We want the biaxial strain in the (0001) plane at which SiO2 (P3_121) has a minimum optical phonon frequency of 124.9 cm⁻¹, within 1.0 cm⁻¹. To find it, runs are made with PBEsol in VASP 6.6.1. The choice of settings is limited to -2.4, -1.2, 0, +1.2 and +2.4 %, and no further values can be calculated.

A first calculation at 0 % yields 121.5 cm⁻¹.

This is below the target. With only one result, the direction is not yet known, so a second run at −2.4 % is needed. It yields 130.2 cm⁻¹.

A linear estimate from the last two runs puts the target at roughly −0.9 %. We therefore run at −1.2 %, the closest available setting, and obtain 124.6 cm⁻¹.

The result falls within the tolerance, so no further runs are needed. In all, three runs were made.